### Tuning the minimum direct gap of Al2O3 (R-3c) by strain along [0001] under uniaxial stress

Runs with G0W0@PBE in VASP 6.6.1 search for the strain along [0001] under uniaxial stress that brings the minimum direct gap of Al2O3 (R-3c) to 8.769 eV, within 0.008 eV. Before these calculations, all structures had been relaxed with PBEsol. The available settings are -3, -2, -1 and 0 %, and nothing in between can be run.

Starting at 0 % yields 8.836 eV. Already at an end of the range, the first run gave a value that is too high. That leaves settings on one side only. Next is -1 %, which gives 8.809 eV. That step moved toward the target, not far enough. A run at -2 % yields 8.768 eV. This lies within the tolerance. Done in three runs. For exactly 8.769 eV, interpolation between runs gives about -1.98 %.